### Locating a crystal with a specified density among crystals with the half-Heusler structure

This search aimed to find, among 11 crystals with the half-Heusler structure, one whose density came within 0.2 g/cm³ of 9.2 g/cm³. Each candidate was calculated in turn with WC using GPAW. The mean atomic mass of each candidate was already known and is listed in the following table.

\begin{tabular}{lr}
\hline
candidate & mean atomic mass (u) \\
\hline
TaFeSb & 119.5 \\
TiNiSi & 44.9 \\
ScNiP & 44.9 \\
ZrInAu & 134.3 \\
MgBeC & 15.1 \\
VNiSi & 45.9 \\
NbRhSn & 104.8 \\
NaZnN & 34.1 \\
YNiBi & 118.9 \\
HfNiGe & 103.3 \\
NbRhSi & 74.6 \\
\hline
\end{tabular}

In selecting candidates, I relied on the trend found earlier for crystals with the half-Heusler structure: those with a higher mean atomic mass mostly showed a higher density.

1. The search began with MgBeC, which gave 2.5 g/cm³.
2. As the result lay below the target, NbRhSn was taken next for its higher mean atomic mass of 104.8 u, and it gave 9.0 g/cm³.

This crystal therefore matched the target of 9.2 g/cm³, and the search was complete after two runs.